Finding a crystal with a chosen elastic constant C11 among crystals that contain titanium

The task is to find, among 14 crystals that contain titanium, one whose elastic constant C11 is 232.5 GPa to within 10.0 GPa. Each candidate is calculated in turn with SevenNet-l3i5 in SevenNet. Earlier calculations provide the volume per atom for all candidates, listed here.

| candidate | structure | volume per atom (Å³) |
|---|---|---|
| Ti2SiN | R3m | 12.51 |
| Ba3HfTi2O9 | P-3m1 | 13.68 |
| TiPd3 | Cu3Au type | 15.17 |
| Ti2NbMoN4 | P3m1 | 10.51 |
| TiTaNbC3 | I4mm | 11.02 |
| TiAg3 | P6_3/mmc | 17.69 |
| Zr2TiGe | Heusler | 19.71 |
| TiTaAl5Co | P4/mmm | 15.20 |
| TiTaO4 | I-4m2 | 12.63 |
| LaTi2BiO6 | P4/mmm | 12.40 |
| BaTiO3 | cubic perovskite | 13.14 |
| HfTiTaN3 | P3m1 | 10.75 |
| TiRh7 | Fm-3m | 14.28 |
| HfTi2CN2 | P-3m1 | 10.62 |

Earlier results for crystals that contain titanium show that those with a larger volume per atom mostly have a lower elastic constant C11. We use this to guide the choice.

1. The first candidate is TiRh7, and its elastic constant C11 comes out as 315.6 GPa.
2. Too high. We therefore choose TiTaAl5Co, with a larger volume per atom of 15.20 Å³, and obtain 156.9 GPa.
3. A straight line through the last two results puts the target at a volume per atom of about 14.76 Å³. Of the candidates left, TiPd3 comes nearest, with 15.17 Å³, and it gives 231.7 GPa.

This crystal is the one we were looking for, since its result lies within the tolerance of the target.